We want to find the strain along [111] under uniaxial stress at which AlAs (zinc blende) has a uniaxial stress of 0.784 GPa, to within 0.200 GPa, using MACE-MPA-0 calculations in MACE. Calculations are available only at the following settings: -1.5, -0.75, +0.75 and +1.5 %.

The search opens with a run at +1.5 %, which gives 1.829 GPa. With the result too high, we can rely on a simple physical fact: more stretching needs more tensile stress. The setting that this suggests next is -0.75 %, and it gives -0.921 GPa. Drawing a straight line through the two most recent results, the target lies at roughly +0.65 %. At the nearest setting, +0.75 %, the result is 0.918 GPa. Since this agrees with 0.784 GPa within the tolerance, the search is complete after three runs.